This search covers 11 crystals that contain yttrium. The target elastic constant C33 is 329 GPa, within 9 GPa. Candidates are calculated one after the other with SevenNet-0 in SevenNet. Earlier calculations give the volume per atom of each candidate. The table lists them.

```
candidate	structure	volume per atom (Å³)
Y2ScClO4	P4/mmm	16.2
Y2O3	P-3m1	13.9
LaYSc2O6	R3	14.9
Y2Al8Co	P4/mmm	18.0
YGaN2	P-4m2	15.2
YScN2	P4/nmm	13.3
Ce2YO3	P-3m1	15.0
YSc2Al2N5	R3m	11.0
LuYSc2O6	P-6m2	13.6
LiY3Zn2Pd2	R-3m	22.4
YPbPS	P4/mmm	24.5
```

The choice uses a trend seen before in crystals that contain yttrium. Crystals of this kind with a larger volume per atom mostly have a lower elastic constant C33.

The search starts with YGaN2. Result: 131 GPa.

Too low. So the next candidate has a smaller volume per atom. This is YSc2Al2N5, at 11.0 Å³. Result: 447 GPa.

A linear estimate places the target near a volume per atom of 12.6 Å³. The next candidate is YScN2 (13.3 Å³), the closest of those remaining, with a result of 323 GPa.

This is the crystal we were looking for. No further candidate is needed.